Dependence of the volume per atom of Ge2N2O (Imm2) on strain along [010] under uniaxial stress

For Ge2N2O (Imm2), the strain along [010] under uniaxial stress is varied until the volume per atom lies within 0.030 Å³ of 13.648 Å³. The volume per atom at each setting is calculated with PET-MAD-S 1.6 in UPET. Runs are available only at -3, -1.5, 0, +1.5 and +3 %.

We begin at 0 % and obtain 13.786 Å³.

The result so far is too high. Since stretching a crystal usually gives it more volume, the next run uses −1.5 %, which gives 13.650 Å³. Result: −1.5 %, with 13.650 Å³, meets the target of 13.648 Å³.